One at a time, 11 single layers that contain tellurium are examined with r2SCAN in GPAW to find a crystal whose ionisation energy comes to 5.40 eV, within 0.02 eV. The geometries were not optimised in these calculations but taken from an earlier relaxation with PBE. Each candidate's band gap is known from earlier work of this kind and is shown in the following table.

| candidate | band gap (eV) |
|---|---|
| Ga3TeSe2 | 2.2 |
| Sc2Te2Se | 0.7 |
| ZrHf2TeSe3S2 | 0.5 |
| ZrHf2TeS5 | 0.4 |
| GeBi2Te4 | 1.2 |
| VTe2 | 0.4 |
| Sc2Te3 | 0.9 |
| Hf6TeSeS10 | 1.0 |
| Hf2TeSeS2 | 0.3 |
| PbBi2Te4 | 1.3 |
| In2TeSe | 1.7 |

For single layers that contain tellurium, earlier work suggests a general tendency: where the band gap is larger, the ionisation energy is mostly higher as well. The search makes use of this. The first calculation, for Ga3TeSe2, yields 5.86 eV. Since the value is too high, the next candidate should have a smaller band gap. Hf6TeSeS10, with 1.0 eV, gives 5.98 eV. Despite its band gap, Hf6TeSeS10 leaves the value further from the target than before. The guide is imperfect, and the search goes on from here. Since the value is too high, the next candidate should have a smaller band gap. Hf2TeSeS2, with 0.3 eV, gives 5.20 eV. The target should lie near a band gap of 0.5 eV, by a straight line through the last two results. ZrHf2TeSe3S2 has 0.5 eV, the nearest value left. The calculation gives 5.45 eV. The last result lies above the target, which points to a crystal with a smaller band gap. ZrHf2TeS5, at 0.4 eV, produces 5.38 eV. With this value close to 5.40 eV, the search has found its crystal after five runs.